At which pressure does the lattice parameter a of NaN3 (C2/m) reach 5.90 Å, within 0.04 Å? To answer this, we ran PET-OMat-S calculations in UPET 0.3.1. Runs exist for 0, 1.5, 3, 4.5 and 6 GPa and for no other settings.

The search begins at 0 GPa, with a result of 6.40 Å.

So far the result is too high. We know that pressure usually shortens the lattice parameters, so the search moves to 3 GPa. That run gives 5.92 Å. This lands within the tolerance around the target of 5.90 Å, so no further runs are needed.